## Finding the pressure that gives Al10WMo (P312) the wanted volume per atom

Question: at which pressure does Al10WMo (P312) reach a volume per atom of 15.0 Å³, to within 0.1 Å³? The answer comes from PBE calculations run in GPAW. The available runs cover 0, 4, 8 and 16 GPa, and nothing in between or beyond.

We start at 16 GPa, which gives 14.0 Å³. The value so far is too low. Since pressure lowers the volume per atom, the next setting to try is 8 GPa, which gives 14.6 Å³. A straight line through the last two runs reaches the target at about 2.7 GPa. The nearest available setting is 4 GPa, which gives 15.0 Å³. This is close enough to the target of 15.0 Å³, and the search ends after three runs.